Among 12 crystals that contain selenium, the aim was to find one whose transverse speed of sound is 2.335 km/s, give or take 0.040 km/s. Each candidate was calculated in turn with PBEsol, using the unnamed plane-wave code. The table below gives the volume per atom for each candidate, taken from earlier calculations.

```
candidate    structure  volume per atom (Å³)
Mg2Be2TeSe3        R3m                 22.74
GaAuSiSe4          I-4                 24.16
RbLaSeO           Pmm2                 31.17
In3AgAs2Se2      P-4m2                 27.79
InCuSeS             Cc                 22.34
ZnCdSe2           P3m1                 25.15
Ga2HgSe2          C2/m                 26.32
TlAgSe2          I-42d                 28.40
Zn2SeO           P-4m2                 16.22
Ba2HfSe4        I4/mmm                 30.14
Pd3Se2             R32                 18.33
Hg2TeSe            R3m                 31.64
```

Earlier results for crystals that contain selenium show that those with a larger volume per atom mostly have a lower transverse speed of sound, and I used that to guide the choice.

1. The search began with TlAgSe2, giving 1.368 km/s.
2. The value falls short, which calls for a smaller volume per atom. Zn2SeO, with 16.22 Å³, gave 2.319 km/s.

So this is the crystal in question, and the search ended after two runs.